Calculations with PBEsol, performed in GPAW 26.7.0, are used to determine the strain along the line at right angles to a shortest lattice vector under uniaxial stress at which ZrTeSe (single layer) attains a mean nearest-neighbour distance of 2.7303 Å, to within 0.0005 Å. The set of settings at which calculations were possible is limited to -2, -1, 0, +1 and +2 %.

The search begins at 0 %, where the value obtained is 2.7350 Å. At this stage the result is too high. It is known that stretching a crystal usually moves its atoms apart, and the search therefore moves to -2 %. This setting gives 2.7254 Å. On a linear estimate from the last two points, the target should be reached at roughly -1.0 %. At -1 %, the nearest setting available, the calculation gives 2.7301 Å. This lies within the tolerance around the target of 2.7303 Å, and the search ends after three runs.